The target is a lattice parameter c of 5.1309 Å ± 0.0300 Å for Li3AlGa2O6 (C2/m). The share of O replaced by S is varied, and each setting is evaluated with PBEsol in Quantum ESPRESSO. Of all conceivable settings, runs are possible only at 0, 16.7, 83.3 and 100 %.

Starting at 0 % gave 5.0638 Å. The first run was made at the extreme end of the available settings, and its result was too low. Only settings on one side therefore remain, and 16.7 % was taken next. It gave 5.2286 Å. Neither 0 % nor 16.7 % gives a result within the tolerance of the target, although 5.1309 Å lies between the two. No further settings are available between them. The best result is 5.0638 Å, obtained with 0 %, and the target corresponds to about 7 % on a straight line between the two results.